# Biaxial strain in its plane as a control on the electron affinity of BiSbSe3 (single layer)

At which biaxial strain in its plane would the electron affinity of BiSbSe3 (single layer) come to 5.2 eV, within 0.1 eV? We answered this with PBE0@PBE runs in GPAW 26.7.0. The geometries used here came from an earlier relaxation with PBEsol. Runs were possible only at 0, +1.2, +2.4 and +4.8 %.

The search began at 0 %, with a result of 4.5 eV. With the first run at one end of the range and its value too low, the remaining settings all lay on one side. We ran +2.4 % next and obtained 4.8 eV. A linear estimate from the last two runs put the target near +5.6 %, so we ran at +4.8 %, the closest setting available. It gave 5.2 eV. It was within the tolerance, so the search stopped there.